# Screening crystals that contain cadmium for a target effective hole mass

The task was to identify which of 8 crystals that contain cadmium has an effective hole mass of 0.236 mₑ within 0.020 mₑ. The effective hole mass was computed successively for individual candidates with GLLB-SC in GPAW. Prior to these calculations, the geometries were relaxed with r2SCAN.

As a starting point, the table below lists the band gap of each candidate as obtained in earlier calculations.

\begin{tabular}{lrr}
\hline
candidate & structure & band gap (eV) \\
\hline
Cd4TeSeS2 & Pm & 1.12 \\
CdHg5S6 & P1 & 2.34 \\
ZnCd3Te4 & P3m1 & 1.29 \\
BeCd5SeS5 & Cm & 2.43 \\
Cd5HgSeS5 & Cm & 1.65 \\
ZnCd2SeS2 & Imm2 & 2.20 \\
Mg2ZnCdSeS3 & Cm & 3.76 \\
MgCdHgTe3 & Imm2 & 1.30 \\
\hline
\end{tabular}

Earlier results for crystals that contain cadmium show that those with a larger band gap mostly have a larger effective hole mass. This trend was used to guide the choice among the candidates. For Cd5HgSeS5, the first candidate, the calculation yields 0.411 mₑ. To lower the result, we selected a crystal with a smaller band gap: MgCdHgTe3, at 1.30 eV. Its calculation yields 0.238 mₑ. With the tolerance met, this crystal is identified as the one sought.